# Matching a desired mean nearest-neighbour distance within crystals of space group P2_1/m

Using VASP at the rev-vdW-DF2 level, we calculate the mean nearest-neighbour distance of 10 crystals of space group P2_1/m one at a time until a value of 2.84 Å, within 0.04 Å, is found.

The mean atomic mass, already known for every candidate, is listed below.

```
candidate,mean atomic mass (u)
MoSe2,84.63
WMoO6,46.97
ReWSe4,114.32
Ca3SO6,24.83
Cd3SO6,46.53
MoO3,35.99
SnTeSe,108.43
ReMoSe4,99.67
SnBiSbTe4,137.12
SbAsO4,43.45
```

In the case of crystals of space group P2_1/m, earlier work shows that a higher mean atomic mass is largely associated with a larger mean nearest-neighbour distance, and the search is steered accordingly. The initial calculation, for MoSe2, returns a mean nearest-neighbour distance of 2.55 Å. With the value too low, a higher mean atomic mass is sought, and SnTeSe (108.43 u) is selected. It returns 2.82 Å. This crystal thus satisfies the target, and the search ends after two runs in total.